We ask at which strain along a shortest lattice vector under uniaxial stress the electron affinity of Sb2S3 (single layer) reaches 5.329 eV within 0.020 eV, and answer this with PBEsol calculations in Quantum ESPRESSO. We compute this quantity only at 0, +1.2, +2.4 and +4.8 %.

The search begins at +4.8 %, which yields 5.514 eV.

Because the first run sits at an extreme setting and its value exceeds the target, every remaining candidate lies on one side. The next run uses +2.4 % and yields 5.335 eV. This result lies within the tolerance, and the search ends.